The task is to find, among 15 films that contain oxygen, one whose electron affinity is 5.9 eV within 0.2 eV. The electron affinity comes from vdW-DF-cx calculations in SIESTA, run for one candidate at a time. Earlier calculations already provide the band gap of all candidates:

| candidate | crystal structure | film | band gap (eV) |
|---|---|---|---|
| SnO2(001) | rutile | 4.8 Å | 0.2 |
| ZnWO4(010) | P2/c | 17.5 Å | 2.9 |
| HfO2(100) | P4_2/nmc | 5.3 Å | 2.7 |
| Ta2O5(010) | Cmmm | 13.0 Å | 0.9 |
| Sr2ZnCu2S2O2(100) | I4/mmm | 7.9 Å | 1.1 |
| MgO(001) | rock salt | 12.6 Å | 3.9 |
| ZrO2(010) | P2_1/c | 5.2 Å | 2.4 |
| GeO2(100) | P4_32_12 | 7.5 Å | 2.0 |
| Al2CuAgO4(11-20) | P-6m2 | 7.3 Å | 1.1 |
| Li2O(111) | antifluorite | 13.4 Å | 3.4 |
| TiO2(100) | C2/m | 5.9 Å | 3.2 |
| KCaCO3F(11-20) | P-6m2 | 12.9 Å | 4.4 |
| InGaZnO4(11-20) | R3m | 4.9 Å | 1.0 |
| SiGeO4(010) | Cmmm | 6.2 Å | 2.1 |
| ZnO(001) | rock salt | 19.2 Å | 1.0 |

For films that contain oxygen, earlier results link a larger band gap to a smaller electron affinity in most cases. This is used to pick the next candidate.

First up is Li2O(111). Its electron affinity comes out at 0.4 eV.

To bring the value up, the next candidate has a smaller band gap: SnO2(001) (0.2 eV). The result is 6.0 eV.

The value is acceptably close to 5.9 eV, which makes this crystal the answer.